Among 13 crystals of space group R3, I looked for one with a minimum direct gap of 5.053 eV, within 0.200 eV. I calculated the minimum direct gap with r2SCAN in the unnamed code, one candidate at a time. The table below lists the formation energy of each candidate, taken from earlier calculations.

```
candidate   formation energy (eV/atom)
Sc2AlN3                         -1.788
GaIn2BiO6                       -1.667
LuAlIn2O6                       -2.638
LiTi2BiO6                       -2.644
Ge3Sn3N8                         0.127
AlGaO3                          -2.610
Lu2MgHfO6                       -3.620
AlGa5As6                        -0.476
HfTiInCuO6                      -2.548
HfTiZn2O6                       -2.737
ScAlBi2O6                       -2.234
YIn3O6                          -2.317
ScGa3O6                         -2.486
```

The choice of candidates follows earlier results for crystals of space group R3: there, those whose formation energy is higher mostly have a minimum direct gap that is smaller.

The first candidate was HfTiInCuO6. Its minimum direct gap came out as 1.315 eV. Too low. I picked Lu2MgHfO6 next, with a lower formation energy of -3.620 eV/atom, and obtained 5.174 eV. That matches the target of 5.053 eV within the tolerance, which makes this crystal the one sought. The search took two runs.